To find a crystal with a minimum direct gap of 1.36 eV (within 0.20 eV) among 12 crystals that contain aluminium, I ran HSE06 calculations in VASP, one candidate after another. For the geometries, I used structures that had been relaxed with PBEsol beforehand.

We already have the mean atomic mass for all of them, as listed here.

```
candidate          mean atomic mass (u)
AlInP2 (R3m)                      50.94
LuSc2AlO6 (P-6m2)                 38.79
Al4SbAs2P (P3m1)                  51.31
AlIn2Sb2P (Imm2)                  88.52
AlGaSbAs (Pmm2)                   73.35
NaAlO2 (Fd-3m)                    20.49
AlInCu2O4 (P2/m)                  41.61
YAl5N6 (P2/m)                     25.65
Al5GaN6 (R3)                      24.06
AlIn3As2P2 (Cm)                   72.90
Ba3HfAl2O8 (Cm)                   55.17
ScAl3O6 (P-3m1)                   22.19
```

For crystals that contain aluminium, previous results suggest that where the mean atomic mass is higher, the minimum direct gap is mostly smaller. I let that guide the search. LuSc2AlO6 was calculated first and gave a minimum direct gap of 5.31 eV. Being above the target, this pointed towards a higher mean atomic mass, so I took AlIn2Sb2P next, with a mean atomic mass of 88.52 u, and got 0.88 eV. That is too low, so the next candidate had a lower mean atomic mass: AlIn3As2P2, at 72.90 u. It gave 1.40 eV. So this is the crystal in question, and the search ended after three runs.